Which of 14 crystals that contain zinc has a volume per atom of 14.4 Å³, within 0.4 Å³? The volume per atom is calculated with PBE in VASP 6.6.1, one candidate at a time.

The mean atomic mass of each candidate is already known and is listed in the table below.

```
candidate           mean atomic mass (u)
Zn3Cd2S5 (P1)                       58.1
ZnH5 (I4/mmm)                       11.7
Mg2ZnO3 (P4mm)                      27.0
Zn3O (Pm-3n)                        53.0
ZnBe5Se6 (P31m)                     48.7
ZnGe2N2 (I4/mmm)                    47.7
ZnCd2S (P6_3/mmc)                   80.6
ZnTl (WC type)                     134.9
Zn5Se2S3 (P1)                       58.1
LiMgZn3Cu4Si3 (P1)                  47.2
ZnOsTe (P4/nmm)                    127.7
ZnO3 (Cu3Au type)                   28.3
Zn2CdS3 (P3m1)                      56.6
Zn3H2 (R-3m)                        39.6
```

To choose among the candidates, we use what earlier results for crystals that contain zinc show: a higher mean atomic mass mostly comes with a larger volume per atom.

For ZnGe2N2, the first candidate, the calculated volume per atom is 17.2 Å³. Since the result lies above the target, we turn to a crystal with a lower mean atomic mass. This is ZnO3, at 28.3 u, and it gives 9.8 Å³. A linear estimate from the last two results places the target near a mean atomic mass of 40.4 u. The closest remaining candidate is Zn3H2, at 39.6 u. It gives 13.3 Å³. The last two points, on a straight line, reach the target at a mean atomic mass near 43.2 u. The nearest candidate still untried is LiMgZn3Cu4Si3 (47.2 u), which gives 14.5 Å³. This crystal meets the target of 14.4 Å³, and the search stops after four runs.